# Selecting from crystals of space group I-42d that contain arsenic a crystal with a required lattice parameter c

The target is a lattice parameter c of 12.20 Å, within 0.06 Å, among 8 crystals of space group I-42d that contain arsenic. Calculations with SevenNet-l3i5 in SevenNet were done for one candidate at a time. The following table lists the known mean atomic mass of each candidate.

```
candidate,mean atomic mass (u)
ZnGeAs2,71.96
MgSiAs2,50.56
BeSiAs2,46.74
CdSnAs2,95.24
CdSiAs2,72.58
ZnSnAs2,83.48
MgHfAs2,88.16
ZnSiAs2,60.83
```

The choice of candidates was guided by earlier results for crystals of space group I-42d that contain arsenic, in which a higher mean atomic mass is mostly accompanied by a larger lattice parameter c.

For the first candidate, ZnGeAs2, the lattice parameter c is 11.41 Å. The result falls short of the target, so CdSnAs2 was chosen for its higher mean atomic mass (95.24 u). It gives 12.23 Å. The result is within the tolerance of the target, which means this is the crystal being looked for. The search took two runs.